Calculations with PBEsol in VASP 6.6.1 are made one candidate at a time to find which of 12 crystals that contain yttrium has a band gap of 4.637 eV, within 0.100 eV. The mean nearest-neighbour distance of each candidate is known from earlier calculations and is listed below.

| candidate | structure | mean nearest-neighbour distance (Å) |
|---|---|---|
| La3Y3TaNbSe14 | P1 | 2.6702 |
| YInN2 | P4/nmm | 2.2834 |
| Ba2YBiO6 | Fm-3m | 2.2891 |
| Y2AlGaN4 | Cm | 1.9881 |
| LaYRu6Sn4 | P6/mmm | 2.7452 |
| LaYSi2O7 | C2/c | 1.7565 |
| Y3GaCdS7 | P6_3 | 2.4941 |
| Y3NbO7 | Cmcm | 2.0770 |
| YPS4 | I-4 | 2.1697 |
| Y2Mg3Zn5 | Amm2 | 2.6534 |
| Y4InN5 | R-3m | 2.4010 |
| LaYTi2S6 | Fm-3m | 2.5074 |

Earlier results for crystals that contain yttrium show that a larger mean nearest-neighbour distance mostly comes with a smaller band gap. This trend guides the choice of candidates.

For Y4InN5, the first candidate, the band gap comes out as 0.640 eV. With the result too low, the search turns to a smaller mean nearest-neighbour distance. LaYSi2O7, with 1.7565 Å, gives 4.623 eV. This lies inside the tolerance, which identifies this crystal as the one sought.